**Screening films with (11-20) faces that contain tellurium for a target electron affinity**

Goal: find a crystal among 10 films with (11-20) faces that contain tellurium with an electron affinity of 4.132 eV ± 0.020 eV. Each candidate gets its own LDA run in GPAW 26.7.0. These runs start from structures that PBE had already relaxed.

The table lists the band gap of each candidate, known from previous calculations.

| candidate | crystal structure | film | band gap (eV) |
|---|---|---|---|
| MgCdTe2(11-20) | R3m | 9.3 Å | 1.7 |
| Cd2TeS(11-20) | – | 8 Å, Te at the surface | 1.7 |
| CdPbTeSe(11-20) | R3m | 8.7 Å | 1.6 |
| ZnCd2Te3(11-20) | P3m1 | 9.2 Å | 1.4 |
| ZnTe(11-20) | wurtzite | 6.5 Å | 2.1 |
| Mg3TeSeS(11-20) | P3m1 | 8.6 Å | 2.1 |
| MgTe(11-20) | wurtzite | 11.5 Å | 2.4 |
| Sn3Te2Se(11-20) | P-3m1 | 8.9 Å | 0.6 |
| GeSnTeS(11-20) | R3m | 8.3 Å | 0.8 |
| MgCd2Te2Se(11-20) | P3m1 | 9.1 Å | 1.5 |

The choice leans on earlier results for films with (11-20) faces that contain tellurium, where a larger band gap has mostly meant a smaller electron affinity.

First candidate: ZnTe(11-20). Its electron affinity comes out at 3.642 eV.

Too low. Going to a smaller band gap, I picked GeSnTeS(11-20) (0.8 eV), which gives 4.211 eV.

The result is above the target, so the next candidate should have a larger band gap. ZnCd2Te3(11-20) has 1.4 eV and comes out at 4.141 eV.

This result fits, so this crystal is the answer and the search ends.